**Exercise: tuning the density of Ge2SiN4 (P2_1/m) through the biaxial strain in the (001) plane**

Our target is a density of 4.725 g/cm³ for Ge2SiN4 (P2_1/m), with a tolerance of 0.007 g/cm³. The quantity to vary is the biaxial strain in the (001) plane. Calculations are done with LDA in VASP 6.6.1. The allowed settings are 0, +0.8, +1.6 and +2.4 %, and no others.

A first calculation at +0.8 % yields 4.684 g/cm³.

The value so far is too low. We know that stretching a crystal usually lowers its density. This tells us which side to search. The next setting is 0 %, and it gives 4.730 g/cm³.

This lies within the tolerance, so we are done.